We look for a density of states near the Fermi level of 0.356 states/eV per atom, to within 0.050 states/eV per atom, among 12 films that contain lanthanum, calculating the candidates one by one with PBE in the unnamed plane-wave code. The following table summarises what earlier calculations tell us about the mean nearest-neighbour distance of each candidate.

```
candidate         crystal structure                     film  mean nearest-neighbour distance (Å)
La3ScGe3(11-20)               P-6m2                    4.7 Å                                2.851
LaC2(110)                    I4/mmm                   14.0 Å                                1.744
CaLaCu4Ge4(010)                C2/m                    6.3 Å                                2.566
La2Sn(10-10)               P6_3/mmc                    9.8 Å                                3.182
La3Y2C10(110)                     –   14 Å, Y at the surface                                1.730
La6MgIn(010)                     Cm                    3.8 Å                                3.320
La2NiS4(100)                 I4/mmm                    9.4 Å                                2.537
La2ScFeO6(11-20)              P-6m2                    5.7 Å                                2.019
La2AlGa3Ni2(100)               Cmmm                    4.2 Å                                2.528
La4BiSb(100)                   I4mm                    7.0 Å                                3.324
La3Ce2C10(110)                    –  14 Å, Ce at the surface                                1.746
LaNi2SiSn(100)                 I4mm                    4.3 Å                                2.415
```

Previous results for films that contain lanthanum point to a simple trend, in which those with a larger mean nearest-neighbour distance mostly also have a higher density of states near the Fermi level. The choice of candidates follows this trend.

Our first choice is La3Ce2C10(110). Its density of states near the Fermi level is 1.112 states/eV per atom. The result is above the target, so we pick a crystal with a smaller mean nearest-neighbour distance. La3Y2C10(110), at 1.730 Å, gives 0.324 states/eV per atom. Its value matches the target of 0.356 states/eV per atom within the tolerance, so this is the crystal the search was meant to find.